In this example, runs with PBEsol in PySCF are made at different settings of pressure until the band gap of TlReS4 (I4_1/amd) lies within 0.02 eV of 0.75 eV. The structures were not relaxed with the method used here but were obtained earlier with PBE. The setting can take only the values 0, 1, 2 and 3 GPa, and each run uses one of these.

We begin at 2 GPa, which yields 0.48 eV.

With the value below the target and no trend yet known, the next run is at 0 GPa. It yields 0.74 eV.

This is within the tolerance, so the search ends.